**Crystals that contain tellurium screened for a given mean nearest-neighbour distance**

Calculations with r2SCAN+D3(BJ) in GPAW were run one candidate at a time to find which of 13 crystals that contain tellurium had a mean nearest-neighbour distance of 2.80 Å, within 0.02 Å. The following table lists the mean atomic mass, already known for each candidate.

```
candidate,structure,mean atomic mass (u)
NbInTe2Se2,P-6m2,103.48
MoTeSe,C2/m,100.84
Zn4TeS3,P3m1,60.66
HgTe,rock salt,164.09
HgPbTe2,P3m1,165.75
W3MoTe4S4,Pm,107.18
Hf2NbTe6,P-31m,135.05
K2Ag2TeSe,P4mm,83.42
TiWTe2Se2,P-6m2,107.47
LaAlTe3,P3m1,109.74
In2Te5,Cmc2_1,123.95
BeTe,rock salt,68.31
NbTe2,C2/m,116.04
```

Previous results for crystals that contain tellurium pointed to a larger mean nearest-neighbour distance in those with a higher mean atomic mass, and this served as the guide for the search.

1. First, NbTe2 was calculated, giving a mean nearest-neighbour distance of 2.74 Å.
2. That was too low, so a crystal with a higher mean atomic mass came next: In2Te5, whose mean atomic mass was 123.95 u. It gave 2.81 Å.

This was the crystal in question, found after two runs.